To find the strain along [11-20] under uniaxial stress at which BN (P6_3/mmc) attains a minimum direct gap of 3.464 eV, within 0.007 eV, we performed a series of rev-vdW-DF2 calculations with VASP. Since runs are possible only at -2, -1, 0, +1 and +2 %, the answer is restricted to these values.

At 0 %, the initial run gives 3.521 eV. The value is above the target, but a single point cannot reveal which way to move, so a further calculation at +1 % was performed. It gives 3.484 eV.

The straight line defined by the last two results crosses the target at approximately +1.5 %, so the next run was made at +2 %, the nearest available setting. It yields 3.447 eV. The target of 3.464 eV falls between the results obtained at +1 % and +2 %, which are neighbours among the available settings. Neither result is within the tolerance, however, and the search therefore found no setting. The closest is +2 %, which gave 3.447 eV, while linear interpolation puts the crossing at about +1.5 %.